The search covers 10 crystals of four elements. Goal: a minimum direct gap of 4.6 eV, within 0.1 eV. Each candidate is run separately with PBE in VASP 6.6.1.

Each candidate comes with a known mean atomic mass, as follows:

\begin{tabular}{lrr}
\hline
candidate & structure & mean atomic mass (u) \\
\hline
LaAl2BiO6 & P4/mmm & 50 \\
Al4GaSbAs4 & R3m & 60 \\
Na3TaH6O7 & R3 & 22 \\
La2BeSnO6 & R-3 & 50 \\
Ca2TaBiO6 & I4/m & 57 \\
Mg3Zn2CdSe6 & P3m1 & 66 \\
Sr2HfTiO6 & Amm2 & 50 \\
ScAlGaN3 & C2/c & 31 \\
Ba3Nb2ZnO9 & P-3m1 & 54 \\
YSc2AlO6 & R32 & 30 \\
\hline
\end{tabular}

The choice rests on earlier results for crystals of four elements. There, the minimum direct gap is mostly smaller where the mean atomic mass is higher. First up: La2BeSnO6. Result: 3.8 eV. The last result is below the target, so the search moves to a lower mean atomic mass. ScAlGaN3, with 31 u, gives 2.2 eV. The result for ScAlGaN3 moved away from the target, against the rule of thumb. Mean atomic mass is not all that counts. To bring the value up, the next candidate has a lower mean atomic mass: Na3TaH6O7 (22 u). It returns 4.6 eV. This is the crystal that was looked for.